The search covers 11 crystals of space group Pmm2. Target: an estimated Vickers hardness of 2.9 GPa, tolerance 0.1 GPa. Each candidate is calculated separately with SevenNet-0 in SevenNet 0.13.0.

For each candidate, bulk modulus is already available from earlier calculations:

| candidate | bulk modulus (GPa) |
|---|---|
| In2AsP | 49 |
| GaAl3As4 | 65 |
| AlGa2InSb4 | 41 |
| GaB3As4 | 100 |
| Al5BAs6 | 71 |
| GaIn7N8 | 118 |
| Al5InAs6 | 62 |
| Si5Ge6Sn | 67 |
| AlGaPN | 87 |
| GaIn3As4 | 45 |
| AlGaSbP | 59 |

The choice of candidate follows a trend seen in earlier results for crystals of space group Pmm2. There, a higher bulk modulus mostly comes with a higher estimated Vickers hardness.

Candidate 1: AlGaSbP. Result: 3.3 GPa.

The result is above the target, so the next candidate has a lower bulk modulus: GaIn3As4, at 45 GPa. It gives 2.9 GPa.

This crystal meets the target of 2.9 GPa within tolerance. The search ends after two runs.